To find the biaxial strain in the (110) plane giving KNaNbSbO6 (F-43m) a volume per atom of 12.69 Å³ (tolerance 0.04 Å³), a series of PBE calculations was carried out in VASP. Runs can be carried out at -1.5, 0, +1.5 and +3 %, and nowhere in between.

At +1.5 %, the first calculation gives 12.98 Å³. At this stage the result is too high. It is known that stretching a crystal usually gives it more volume, so the search moved to 0 %, which gave 12.72 Å³. As this is within the tolerance around the target, the search ends.